**Dependence of the minimum direct gap of Al2GaN3 (P3m1) on biaxial strain in the (10-10) plane**

This section determines, by G0W0@PBE calculations in VASP 6.6.1, the biaxial strain in the (10-10) plane that brings the minimum direct gap of Al2GaN3 (P3m1) to 4.27 eV within 0.02 eV. Crystal structures were relaxed beforehand with PBEsol. Calculations are available only at the following settings: -0.75, 0, +0.75 and +1.5 %.

Starting at -0.75 %, the result is 4.49 eV.

With 0 %, the next run gives 4.42 eV. This setting was chosen because the first run, made at the outermost available setting, gave a value above the target, which leaves settings on one side only.

Assuming a straight line through the last two results, the target lies near +1.61 %. The run is made at the closest available setting, +1.5 %, and gives 4.11 eV.

A straight line through the last two runs reaches the target at about +0.73 %. The nearest available setting is +0.75 %, which gives 4.27 eV.

With this result the target of 4.27 eV is reached within the tolerance, and the search stops.

Every run from the preceding description appears in the table below, in sequence.

| strain (%) | minimum direct gap (eV) |
|---|---|
| -0.75 | 4.49 |
| 0 | 4.42 |
| 1.5 | 4.11 |
| 0.75 | 4.27 |